We look for a crystal among 9 crystals of space group Pna2_1 whose minimum direct gap is 5.2 eV, to within 0.1 eV. Each candidate is calculated separately with HSE06@PBE, using GPAW 26.7.0. We took the crystal structures from an earlier relaxation with r2SCAN.

Each candidate is listed below with its mean atomic mass, which is known in advance.

| candidate | mean atomic mass (u) |
|---|---|
| MgGeN2 | 31.24 |
| MgGeP2 | 39.72 |
| MgGeSb2 | 85.11 |
| BeSiN2 | 16.28 |
| InAlN2 | 42.45 |
| ZnSiN2 | 30.37 |
| MgGeAs2 | 61.69 |
| LiInSe2 | 69.93 |
| CdP2 | 58.12 |

The choice is guided by earlier results for crystals of space group Pna2_1. In those, crystals with a higher mean atomic mass mostly show a smaller minimum direct gap. We begin with MgGeSb2. Result: 0.9 eV. The result is below the target. We therefore choose a candidate with a lower mean atomic mass, namely ZnSiN2 (30.37 u), and obtain 5.2 eV. The search is complete: this is the crystal we were after, found after two runs.